**Screening crystals with the rock-salt structure by lattice parameter a**

This search goes through 16 crystals with the rock-salt structure for a lattice parameter a of 5.0372 Å, within 0.0800 Å. PBE calculations in CP2K treat one candidate at a time.

Candidates with their known mean atomic mass:

| candidate | mean atomic mass (u) |
|---|---|
| PdSb | 114.1 |
| ZnS | 48.7 |
| BAs | 42.9 |
| LaTe | 133.3 |
| NbC | 52.5 |
| HfB | 94.7 |
| CsCl | 84.2 |
| LaSe | 108.9 |
| SnAs | 96.8 |
| SnS | 75.4 |
| SnSe | 98.8 |
| ZrAs | 83.1 |
| TaGe | 126.8 |
| NbP | 61.9 |
| AlSb | 74.4 |
| SnTe | 123.2 |

Among crystals with the rock-salt structure, a higher mean atomic mass has mostly gone with a larger lattice parameter a in earlier results. The choice follows this trend.

1. First: AlSb. Result: 5.7741 Å.
2. The last result is too high. A lower mean atomic mass points to BAs (42.9 u), which gives 4.6263 Å.
3. By a straight line through the two latest results, the target lies near a mean atomic mass of 54.2 u. NbC, at 52.5 u, is nearest and gives 4.4794 Å.
4. The result for NbC moved away from the target, against the rule of thumb. So the mean atomic mass is not all that counts. The search continues. Since the value is too low, NbP is tried next for its higher mean atomic mass of 61.9 u. It gives 5.0803 Å.

A match. Search finished after four runs.